## Dependence of the density of Zr3Hf2VN6 (C2) on strain along [010] under uniaxial stress

The target is a density of 9.321 g/cm³ for Zr3Hf2VN6 (C2), within 0.010 g/cm³. The corresponding strain along [010] under uniaxial stress is located by a sequence of r2SCAN calculations in the unnamed plane-wave code. Within the present scheme, calculations are possible exclusively at -3, -1.5, 0, +1.5 and +3 %.

A first calculation at 0 % gives 9.264 g/cm³. The current value is too low. It is known that stretching a crystal usually lowers its density. The search therefore moves to -1.5 %, which yields 9.326 g/cm³. This value meets the target of 9.321 g/cm³ within the tolerance, and no further run is needed.